Screening crystals that contain hydrogen for a target volume per atom

We have 9 crystals that contain hydrogen and want the one whose volume per atom is 7.13 Å³, give or take 0.40 Å³. Each candidate is calculated separately with PBE in VASP. The mean atomic mass of each candidate, known in advance, is listed here.

```
candidate        mean atomic mass (u)
Cs2ZnH4 (Pnma)                   47.9
SnH2 (C2/m)                      40.2
RhH2 (rutile)                    35.0
LiH3 (P31c)                       2.5
Mo3H (P-3m1)                     72.2
Li2H7 (C2/m)                      2.3
SnH2 (P6/mmm)                    40.2
Li3Mg3H2 (R-3m)                  12.0
NaH4 (Fmmm)                       5.4
```

For crystals that contain hydrogen, previous results suggest that the mean atomic mass and the volume per atom tend to rise together. So a candidate with a higher mean atomic mass is likely to have a larger volume per atom as well.

Starting with NaH4, the result is 9.27 Å³. The result is above the target, so I moved to a crystal with a lower mean atomic mass, namely Li2H7 (2.3 u). That gives 6.47 Å³. To bring the value up, the next candidate needs a higher mean atomic mass. That is LiH3, with 2.5 u, which gives 7.38 Å³. So this crystal is the one, found after three runs.